**Finding the pressure at which ZrTiO4 (I4_1md) reaches a set density**

Using revTPSS in VASP 6.6.1, I search for the pressure that gives ZrTiO4 (I4_1md) a density of 5.014 g/cm³, with a tolerance of 0.010 g/cm³. In this workflow I am limited to the settings 0, 3, 6, 9 and 12 GPa.

At 0 GPa, the first calculation yields 4.769 g/cm³. At this point the result was too low. It is known that pressure raises the density, so the next run used 3 GPa and gave 4.836 g/cm³.

A straight line through the last two runs reaches the target at about 11.0 GPa. The nearest available setting is 12 GPa, which gives 5.020 g/cm³. The search is complete after three runs, as the result falls within the tolerance.